This search targets a lattice parameter c of 12.02 Å (within 0.04 Å) for Al3GaSb3P (Amm2), varying the share of Sb replaced by As. All runs use PET-MAD-S 1.6 in UPET. Runs can be performed at 0, 33.3, 66.7 and 100 %, but not at any intermediate setting.

We start at 100 %, which gives 11.25 Å. Starting from an extreme setting, the first result came out too low. This leaves the settings on one side only, and the next run, with 33.3 %, yields 11.74 Å. The trend is right but the step was too short, so we run at 0 % and get 11.99 Å. That result meets the target of 12.02 Å within the tolerance, and we stop after three runs.